**Which of the crystals of space group R3 reaches the wanted minimum optical phonon frequency**

This section describes a search among 16 crystals of space group R3 for a minimum optical phonon frequency of 81.9 cm⁻¹, within a tolerance of 5.0 cm⁻¹. Each candidate was calculated in turn with PET-MAD-S 1.6 as implemented in UPET. The table below gives the bulk modulus for each candidate, as obtained in earlier calculations.

```
candidate  bulk modulus (GPa)
K6NbPSe8                17.01
GeSn6C5                109.24
Ru4SiSn3               147.19
MgCdGe2O6              173.50
Hf3Ge3N8               156.68
Cd2SiGeO6              186.21
Ag3SBr                  38.46
Pt4Bi7Sb                91.53
Pt4Pb7Sb                75.95
Mg2VBO6                135.07
MgCdSn2O6              152.10
Ag3SCl                  41.11
LuAlGa2S6               87.33
K6NbVSe8                17.62
Ga7As6P                 64.58
Ge7Te6Se                30.16
```

The choice is guided by earlier results for crystals of space group R3: those with a higher bulk modulus mostly also have a higher minimum optical phonon frequency. A first calculation for K6NbVSe8 gives 19.7 cm⁻¹. Too low a value calls for a higher bulk modulus. The next candidate is Pt4Bi7Sb, at 91.53 GPa, and it gives 42.8 cm⁻¹. The value lies below the target. A crystal with a higher bulk modulus is therefore next: Mg2VBO6, whose bulk modulus is 135.07 GPa. It gives 211.7 cm⁻¹. A linear estimate from the last two results places the target near a bulk modulus of 101.61 GPa. The closest remaining candidate is GeSn6C5, at 109.24 GPa, which gives 82.1 cm⁻¹. This crystal satisfies the target of 81.9 cm⁻¹, which ends the search.